The aim was to find the biaxial strain in the (0001) plane for which the minimum direct gap of GaBP2 (P3m1) equals 0.715 eV within 0.010 eV. All runs used PBEsol in Quantum ESPRESSO. Calculations are available only at the following settings: 0, +1, +2 and +3 %.

The first run, at 0 %, gives 0.998 eV. Since the initial calculation was performed at the extreme setting and already exceeded the target, the search could continue in one direction only. The setting +1 % was examined next and yielded 0.904 eV. From a linear estimate based on the last two runs, the target should be reached near +3.0 %. The run at +3 %, the nearest available setting, gives 0.712 eV. This agrees with the target of 0.715 eV within the tolerance, and the search ends after three runs.

The calculations described above are listed in the following table in the order in which they were performed.

```
strain (%)  minimum direct gap (eV)
0                             0.998
1                             0.904
3                             0.712
```